## Finding the pressure that gives SiC (zinc blende) a chosen volume per atom

Our aim is a volume per atom of 10.41 Å³ for SiC (zinc blende), within 0.02 Å³, by choosing the pressure. We find the right setting through PBE calculations done with VASP 6.6.1. We are restricted here to a fixed set of settings, namely 0, 2, 4 and 8 GPa.

The first run, at 8 GPa, gives 10.13 Å³. The result is too low. Physics helps with the next choice here: pressure lowers the volume per atom. Following this, we move to 4 GPa, which gives 10.31 Å³. By a linear estimate through the last two runs, the target lies near 1.8 GPa. The run at 2 GPa, the nearest available setting, gives 10.40 Å³. With this, the target of 10.41 Å³ is met within the tolerance, and we stop.